## Searching crystals of three elements for a chosen mean nearest-neighbour distance

We ask which of 14 crystals of three elements has a mean nearest-neighbour distance of 1.6819 Å, within 0.0300 Å. The mean nearest-neighbour distance is calculated with RPBE in SIESTA, one candidate at a time. Each candidate's mean atomic mass, known beforehand, appears in the table below.

\begin{tabular}{lr}
\hline
candidate & mean atomic mass (u) \\
\hline
VNi3Si8 (Cmmm) & 37.64 \\
TiSiO4 (F-43m) & 23.32 \\
TiWO4 (Pnc2) & 49.28 \\
ScAlN2 (I4\_1/amd) & 24.99 \\
InCuAg (P3m1) & 95.41 \\
CuAg3Au8 (C222) & 163.58 \\
TiTaAl6 (Cmmm) & 48.84 \\
CuAg2Sn (Pmmn) & 99.50 \\
Mg2HgS3 (P6\_3mc) & 57.56 \\
GaInS2 (P4/mmm) & 62.17 \\
TaNbMo (I4mm) & 123.27 \\
Pd3Sb2Se2 (C2/m) & 102.96 \\
Ba3SrO4 (Pm-3m) & 70.45 \\
ZrMoN2 (P-3m1) & 53.80 \\
\hline
\end{tabular}

Earlier results give a useful pointer here: among crystals of three elements, those with a higher mean atomic mass tend, in most cases, to have a larger mean nearest-neighbour distance as well. Starting with Pd3Sb2Se2, we obtain a mean nearest-neighbour distance of 2.6179 Å. Since the value is too high, we move to a crystal with a lower mean atomic mass, namely TiSiO4 at 23.32 u. Its result is 1.6743 Å. This crystal is therefore the one being looked for, and the search stops.